Search over strain along [100] under uniaxial stress for a set volume per atom of In2PBr (Pmn2_1)

The question is which strain along [100] under uniaxial stress brings the volume per atom of In2PBr (Pmn2_1) to 29.89 Å³, within 0.03 Å³. Calculations with PBE+D3(BJ) in VASP answer it. The set of possible settings is limited to -1.5, 0, +1.5 and +3 %.

Starting at 0 % yields 29.56 Å³.

So far the result is too low. Since stretching a crystal usually gives it more volume, the next setting is +1.5 %. It gave 29.75 Å³.

A straight line through the last two runs reaches the target near +2.6 %. The nearest available setting is +3 %. It gives 29.89 Å³.

This matches the target within the tolerance. The search ends here.